This part searches for a value of the biaxial strain in the (001) plane that brings the density of Mg3TeC (Pm-3m) to 3.852 g/cm³. Results within 0.010 g/cm³ count as a match. The method is PBEsol, and the program is VASP. Runs are possible only at the following settings: -2.4, -1.2, 0, +1.2 and +2.4 %.

The search begins at -1.2 %. Here the result is 4.044 g/cm³. So far the result is too high. Since stretching a crystal usually lowers its density, the next setting should be +1.2 %. The run with +1.2 % gives 3.913 g/cm³. The last two runs define a straight line. This line reaches the target at roughly +2.3 %. The run at the nearest setting, +2.4 %, gives 3.848 g/cm³. This value is close enough to 3.852 g/cm³. No further runs are needed.